The aim is to find the pressure that brings the density of Ca3BiN (Pm-3m) to 5.06 g/cm³, to within 0.01 g/cm³. Each run is a calculation with PBEsol in Quantum ESPRESSO 7.5. Calculations are available only at 0, 0.5, 1 and 2 GPa.

A first run at 0 GPa yields 5.02 g/cm³. The value found up to this point is too low. Pressure raises the density, so the search moves to 1 GPa, where the result is 5.10 g/cm³. A straight line through the last two runs reaches the target at about 0.50 GPa. The nearest available setting is 0.5 GPa, which gives 5.06 g/cm³. Since the value is now within the tolerance, no further runs are needed. The search took three runs in all.